# Search among crystals of space group R-3 for a set minimum direct gap

Target: a minimum direct gap of 2.422 eV, within 0.100 eV, for one of 9 crystals of space group R-3. Calculations are done one at a time with PW91 in SIESTA 5.4.2.

The mean atomic mass, already known, is listed for each candidate:

| candidate | mean atomic mass (u) |
|---|---|
| LaTaSn2O6 | 65.33 |
| LaTaPb2O6 | 83.03 |
| LaMg2TaO6 | 46.45 |
| Ba2LaTaO6 | 69.05 |
| CsSbF6 | 46.08 |
| CsNbF6 | 42.48 |
| CsBrF6 | 40.85 |
| Li2TaNbO6 | 38.37 |
| MgSiO3 | 20.08 |

Earlier results for crystals of space group R-3 show that those with a higher mean atomic mass mostly have a smaller minimum direct gap. This guides the choice. Starting with CsBrF6, the minimum direct gap comes out at 3.791 eV. The result is above target. Next comes LaTaSn2O6, whose mean atomic mass is higher at 65.33 u, and it gives 2.434 eV. That matches. Search done after two runs.